Tuning the volume per atom of HfWMo2N4 (P2/m) by pressure

The question is: what pressure brings the volume per atom of HfWMo2N4 (P2/m) to 10.57 Å³, to within 0.01 Å³? The calculations use revPBE in SIESTA. Runs can be done at 0, 2, 4, 6 and 8 GPa, and at no other setting.

At 0 GPa, the first run gives 10.70 Å³. At this point the result is too high. It is known that pressure lowers the volume per atom. Applying this, the next setting is 4 GPa, and the run gives 10.57 Å³. No further runs are needed, because this value is within the tolerance. In total, the search took two runs.